At which pressure does Fe2CoNi (Heusler) have a volume per atom of 11.042 Å³, to within 0.040 Å³? We address this with EAM calculations in LAMMPS. Only the settings 0, 3, 6 and 12 GPa were available for the runs.

At 3 GPa, the calculation yields 11.242 Å³. The result so far is too high. It is known that pressure lowers the volume per atom. The next run therefore uses 12 GPa. It gives 10.714 Å³. By a linear estimate, the target lies at roughly 6.4 GPa. The run is made at 6 GPa, the nearest available setting. It returns 11.051 Å³. This is close enough to the target value of 11.042 Å³. The search therefore ends.